**Looking for the right density among crystals of space group Im-3m**

Here we have 10 crystals of space group Im-3m, and we want the one whose density is 10.189 g/cm³, within 0.200 g/cm³. We'll compute density candidate by candidate with r2SCAN in VASP.

For guidance, this is the known mean atomic mass of each candidate:

```
candidate     mean atomic mass (u)
SrCa3Pb12                   168.39
TiAl3Ru4                     66.64
Al3Ni4Pt                     63.85
LaSc3Al4O12                  28.68
Cs4Sn3PbBr12                102.69
Cd7Pd3                      110.61
Zr4Pt7Ge6                   127.43
Li4Pt                        44.57
Si3Bi                        73.31
TiNb3Al12                    40.65
```

For crystals of space group Im-3m, a higher mean atomic mass has mostly gone with a higher density in earlier results, so that's a useful guide here.

1. We begin with Si3Bi and get a density of 5.848 g/cm³.
2. Too low. Next is Zr4Pt7Ge6, whose mean atomic mass is higher at 127.43 u, and it gives 12.509 g/cm³.
3. The linear estimate from the last two results says mean atomic mass should be about 108.58 u. We take Cd7Pd3, with 110.61 u, the closest left, and get 8.739 g/cm³.

If you put the results so far next to the rule that guided the search, the window for mean atomic mass is 110.61 u to 127.43 u. That's where the crystal we're after should be. The trouble is that none of the remaining candidates lands there. Our nearest result is for Cd7Pd3: 8.739 g/cm³.